The task is to identify which of 10 crystals of space group Cmcm that contain nickel has a density of states near the Fermi level of 0.72 states/eV per atom, within 0.02 states/eV per atom. The density of states near the Fermi level is calculated with PBEsol in VASP, one candidate at a time. The volume per atom of each candidate is known from earlier calculations and is listed below.

```
candidate  volume per atom (Å³)
AlNi                     12.237
CeAl2Ni                  17.948
NiHO2                     7.702
Ni2W                     11.995
HfNi                     15.631
LaNi                     21.660
Ni3SiGe                  12.167
Al2Ni                    13.118
AlNiRu                   12.537
Ni2AuSn                  14.248
```

In earlier results for crystals of space group Cmcm that contain nickel, the crystals with a larger volume per atom mostly also have a higher density of states near the Fermi level. The search makes use of this.

1. The first calculation, for Ni3SiGe, gives 0.40 states/eV per atom.
2. This is too low, so a crystal with a larger volume per atom is taken next. The choice is Ni2AuSn, with a volume per atom of 14.248 Å³, and it gives 0.53 states/eV per atom.
3. The last two results, joined by a straight line, point to a volume per atom of about 17.289 Å³. Calculation for the nearest remaining candidate, CeAl2Ni with 17.948 Å³, returns 2.13 states/eV per atom.
4. A linear estimate from the two latest results gives a volume per atom of approximately 14.687 Å³. Of the candidates not yet calculated, HfNi lies nearest at 15.631 Å³, and it yields 0.64 states/eV per atom.

On the basis of the results so far and the rule that guided the search, the wanted crystal should have a volume per atom between 15.631 Å³ and 17.948 Å³. None of the remaining untried candidates lies in that range, so the search ends here without a match. The closest result was that of HfNi, with 0.64 states/eV per atom.